**Determination of the pressure that yields a prescribed density in AlBSbN (Pmm2)**

For AlBSbN (Pmm2), the pressure giving a density of 5.41 g/cm³ within 0.03 g/cm³ is searched for, using LDA as implemented in SIESTA. The settings considered here are restricted to 0, 3, 6, 9 and 12 GPa.

The search is begun at 9 GPa, where 5.52 g/cm³ is found. It is known that pressure raises the density. With the current value too high, the calculation was therefore repeated at 3 GPa, which yielded 5.27 g/cm³. From a straight line through the two most recent results, the target is expected at about 6.4 GPa. The run is made at 6 GPa, the nearest available setting, and gives 5.40 g/cm³. The target is thus reached within the tolerance, and the search was completed after three runs.

The following table gathers every run reported here, in order of execution.

```json
[
  {"pressure (GPa)": 9, "density (g/cm³)": 5.52},
  {"pressure (GPa)": 3, "density (g/cm³)": 5.27},
  {"pressure (GPa)": 6, "density (g/cm³)": 5.40}
]
```